Selection by volume per atom within a set of crystals that contain titanium

Among 12 crystals that contain titanium, which one has a volume per atom of 17.29 Å³? The tolerance is 0.30 Å³. Candidates are calculated one after another with PBE in VASP.

Below, the candidates are listed with their known mean atomic mass.

```
candidate    structure  mean atomic mass (u)
Zr2TiGeO8         Pmmm                 35.91
Ti2HgC2           P4mm                 64.07
TiNb2C            R-3m                 61.42
TiAlBi2O6        Fm-3m                 58.88
Ti3CoB8         P6/mmm                 24.08
TiRuCN             R3m                 43.74
HfTi3Si2Ge2         Pm                 65.44
TiZnBi2O6         Amm2                 62.72
TiHgPt2        Heusler                159.65
Ti3VCN            Imm2                 36.76
Zr4Ti3VSi8          Pm                 49.01
Ti2AlSb           Pmmm                 61.12
```

Among crystals that contain titanium, a higher mean atomic mass mostly goes with a larger volume per atom. The search uses this rule to choose the next candidate.

The first candidate is TiAlBi2O6. Its volume per atom comes out as 11.70 Å³.

Too low, so we move to a higher mean atomic mass. The candidate is TiHgPt2, at 159.65 u. The calculation yields 17.02 Å³.

This crystal meets the requirement. The search ends after two runs.